**Looking for the right Fermi velocity among crystals of space group P3m1 that contain nitrogen**

We have 10 crystals of space group P3m1 that contain nitrogen and want the one with a Fermi velocity of 8.21 ×10⁵ m/s, allowing 0.20 ×10⁵ m/s. The Fermi velocity is calculated with LAK in VASP for one candidate at a time. All calculations start from structures relaxed beforehand with PBE. The table below lists the mean atomic mass of each candidate, which is already known.

\begin{tabular}{lr}
\hline
candidate & mean atomic mass (u) \\
\hline
TiMoN2 & 42.96 \\
SnPbSbN & 115.42 \\
HfPbSbN & 130.36 \\
NbVN2 & 42.97 \\
HfNbN2 & 74.85 \\
TaVN2 & 64.98 \\
TiWN2 & 64.93 \\
MnGeN2 & 38.90 \\
ZrPbSbN & 108.55 \\
VPbSbN & 98.48 \\
\hline
\end{tabular}

We pick candidates with one trend in mind. In earlier results for crystals of space group P3m1 that contain nitrogen, a higher mean atomic mass mostly came with a higher Fermi velocity.

For TaVN2, our first candidate, the calculation gives 3.06 ×10⁵ m/s.

That is too low, so the next candidate should have a higher mean atomic mass: SnPbSbN, with 115.42 u. It gives 11.16 ×10⁵ m/s.

From a linear estimate based on the last two runs, the target should lie at a mean atomic mass near 97.05 u. The closest candidate left is VPbSbN, with 98.48 u. Its result is 8.08 ×10⁵ m/s.

We are within the tolerance now, so the search stops here with this crystal after three runs.